# The minimum direct gap across films with (010) faces and the search for a target value

The study searches 8 films with (010) faces for one with a minimum direct gap of 1.51 eV, within 0.09 eV. We compute the minimum direct gap for one candidate after another, using r2SCAN in the unnamed code. From earlier calculations, the mean nearest-neighbour distance of each candidate is known:

```
candidate          crystal structure    film  mean nearest-neighbour distance (Å)
Sc2GeTe3Se(010)                 Imm2  14.5 Å                                2.713
NbAlO4(010)                     Pbcn  16.9 Å                                1.848
ScAlN2(010)                   Pna2_1  10.3 Å                                1.900
Ta2O5(010)                      Pmmn  19.7 Å                                1.905
ScAlIn2N4(010)                    Cm   8.5 Å                                1.968
GaIn2AsP2(010)                    Cc  18.5 Å                                2.439
In5Sb2AsP2(010)                   Cm   6.5 Å                                2.617
Al2GaInSbAs3(010)                 Cm  10.4 Å                                2.490
```

Earlier work on films with (010) faces shows the minimum direct gap mostly falling as the mean nearest-neighbour distance rises, so candidates with a larger mean nearest-neighbour distance are expected to have a smaller minimum direct gap. Our first calculation, on GaIn2AsP2(010), returns 1.32 eV. The value falls short, so we move to ScAlIn2N4(010), with a smaller mean nearest-neighbour distance of 1.968 Å. It returns 1.48 eV. This crystal meets 1.51 eV, and the search concludes.